At which pressure does the lattice parameter a of GeO2 (rutile) come to 4.4602 Å? The answer is found by calculations with PBE in CP2K 2026.2. A deviation of up to 0.0050 Å is accepted. Calculations are restricted to the settings 0, 1.5, 3 and 6 GPa.

The first run is at 0 GPa. It gives 4.5064 Å. The current value is too high. It is known that pressure usually shortens the lattice parameters. The search therefore moves to 1.5 GPa, which gives 4.4907 Å. A linear estimate from the last two runs puts the target near 4.4 GPa. The closest setting that can be used is 3 GPa. It gives 4.4760 Å. Fitting a straight line to the last two runs gives an estimate of 4.6 GPa. The run is made at 6 GPa, the nearest available setting. The result is 4.4488 Å. For 3 GPa and 6 GPa, the two results lie on opposite sides of 4.4602 Å. These settings are neighbours, so no setting in between can be tried. Neither result is within the tolerance. The closer one is 4.4488 Å, from 6 GPa. Linear interpolation gives an estimate of about 4.7 GPa.